Calculations with PET-MAD-S 1.6 in UPET 0.3.1 are used to locate the strain along [001] under uniaxial stress at which the volume per atom of LaSn3 (Cu3Au type) equals 27.289 Å³ to within 0.009 Å³. Runs are available only at 0, +0.75, +1.5 and +2.25 %.

At 0 %, the starting point, the result is 27.165 Å³. The last result is too low. Given that stretching a crystal usually gives it more volume, the search continues with +1.5 %. The result there is 27.293 Å³. The value falls inside the tolerance, and the search ends here. Between the runs, the interpolated setting for exactly 27.289 Å³ is about +1.453 %.